Objective: one of 15 crystals of three elements with a maximum zone-centre phonon frequency without LO shift of 309.4 cm⁻¹, to within 30.0 cm⁻¹. Method: r2SCAN in VASP 6.6.1, one candidate per run. For each candidate, the mean nearest-neighbour distance is available from earlier calculations and is given in the table below.

```
candidate  structure  mean nearest-neighbour distance (Å)
Pb3Te2Se      I4/mmm                                 3.15
CrAuO2          R-3m                                 2.02
Sn3Te2Se      I4/mmm                                 3.07
Cd3SeS2         P3m1                                 2.56
SrAs2C          R-3m                                 2.12
Pb2SeS          R-3m                                 3.02
LaNbO4         P-4m2                                 2.15
SiSn6O8        F-43m                                 1.94
Nb2CN         P4/mmm                                 2.22
NbGaO4          P2/c                                 1.92
MgIr2Ge      Heusler                                 2.64
MgHfO3           R3m                                 1.99
B2AsP          P-4m2                                 2.00
MgCuP         P4/nmm                                 2.48
InTlP2           R3m                                 2.57
```

Among crystals of three elements, previous calculations indicate that those with a larger mean nearest-neighbour distance mostly have a lower maximum zone-centre phonon frequency without LO shift, which is used to select the next candidate. Starting with Nb2CN, the maximum zone-centre phonon frequency without LO shift is 532.7 cm⁻¹. This is above the target, so the next candidate has a larger mean nearest-neighbour distance: Cd3SeS2, with a mean nearest-neighbour distance of 2.56 Å. It gives 292.2 cm⁻¹. This is the crystal that was sought, and the search ends.